**Tuning the density of NbAs (I4_1md) by biaxial strain in the (001) plane**

Calculations with PBE in VASP are used to find the biaxial strain in the (001) plane that gives NbAs (I4_1md) a density of 7.81 g/cm³, with a tolerance of 0.02 g/cm³. Runs are available at -2.4, -1.2, 0, +1.2 and +2.4 % and at no intermediate or further settings.

The run at 0 % is the first and gives 7.86 g/cm³.

It is known that stretching a crystal usually lowers its density. With the current value too high, this points to +1.2 % as the next setting. The run gave 7.78 g/cm³. The target of 7.81 g/cm³ lies between the results for 0 % and +1.2 %, which are neighbouring settings, but neither result is within the tolerance. The closest is +1.2 %, with 7.78 g/cm³. A straight line between the two results reaches the target at about +0.8 %.